We have 12 point defects in crystals that contain titanium and want the one whose defect formation energy is 2.2 eV, give or take 0.3 eV. Each candidate is calculated separately with MACE-MPA-0 in MACE. Here are the outward shifts of the neighbours of the candidates, taken from calculations done before:

<table>
<tr><th>candidate</th><th>crystal structure</th><th>defect</th><th>mean outward shift of neighbours (Å)</th></tr>
<tr><td>Ti4CN3</td><td>Cmmm</td><td>N vacancy (site 1 of 2), cell of 31 atoms</td><td>0.093</td></tr>
<tr><td>TiTaN2</td><td>P-3m1</td><td>Ti vacancy, cell of 35 atoms</td><td>0.089</td></tr>
<tr><td>TiCo2Sn</td><td>Heusler</td><td>Sn-on-Ti antisite, cell of 32 atoms</td><td>0.006</td></tr>
<tr><td>Ti2SnC</td><td>P6_3/mmc</td><td>Ti-on-Sn antisite, cell of 32 atoms</td><td>-0.009</td></tr>
<tr><td>BaSrTiO4</td><td>I4mm</td><td>Ba vacancy, cell of 34 atoms</td><td>0.095</td></tr>
<tr><td>Ti2NiMo</td><td>Heusler</td><td>Ti-on-Mo antisite, cell of 32 atoms</td><td>0.042</td></tr>
<tr><td>Ti6Ga16Ni7</td><td>Fm-3m</td><td>Ni vacancy (site 1 of 2), cell of 28 atoms</td><td>-0.091</td></tr>
<tr><td>TiNiSi4</td><td>R-3m</td><td>Ti-on-Si antisite (10-fold site), cell of 24 atoms</td><td>0.015</td></tr>
<tr><td>TiNbPb2O6</td><td>P4/mmm</td><td>O vacancy (next to 2 Nb), cell of 29 atoms</td><td>0.012</td></tr>
<tr><td>HfTiCrN3</td><td>Imm2</td><td>Hf vacancy, cell of 29 atoms</td><td>0.047</td></tr>
<tr><td>Ti2BrN2Cl</td><td>–</td><td>Cl-on-Br antisite, sheet, cell of 24 atoms</td><td>-0.018</td></tr>
<tr><td>SrCaTi2O6</td><td>I-42m</td><td>Sr vacancy, cell of 39 atoms</td><td>0.069</td></tr>
</table>

A rule of thumb from earlier work on point defects in crystals that contain titanium: where the outward shift of the neighbours is larger, the defect formation energy is mostly higher. This guides the choice here.

I started with the Ba vacancy in BaSrTiO4, which gives 6.6 eV.

To bring the value down, the next candidate needs a smaller outward shift of the neighbours. That is the Sn-on-Ti antisite in TiCo2Sn, with 0.006 Å, which gives 2.3 eV.

So this crystal is the one, found after two runs.